Which of 9 crystals of space group Fmmm has a density of states near the Fermi level of 0.622 states/eV per atom, within 0.010 states/eV per atom? The density of states near the Fermi level is determined for one candidate at a time with FLEUR using PW91. Before these calculations, all structures were relaxed using PBE.

For all candidates the mean atomic mass is available in advance, as the following table shows.

| candidate | mean atomic mass (u) |
|---|---|
| FeCoB | 41.9 |
| GeSn | 95.7 |
| FeNiB | 41.8 |
| WMo2 | 125.2 |
| Fe2Co | 56.9 |
| TaW2 | 182.9 |
| MnFeB | 40.5 |
| NbMo2 | 94.9 |
| FePtB | 87.2 |

For crystals of space group Fmmm, earlier results show that the mean atomic mass and the density of states near the Fermi level mostly move in opposite directions, with a higher mean atomic mass usually coinciding with a lower density of states near the Fermi level, and the search made use of this. The first calculation, for TaW2, returns 0.456 states/eV per atom. Since the target is undershot, the next candidate is WMo2, whose mean atomic mass is lower at 125.2 u, and it returns 0.556 states/eV per atom. A straight line through the last two points indicates a mean atomic mass of about 87.1 u, and FePtB, whose mean atomic mass of 87.2 u is the nearest among the rest, returns 0.620 states/eV per atom. This crystal is therefore the one that was sought, and the search ended there.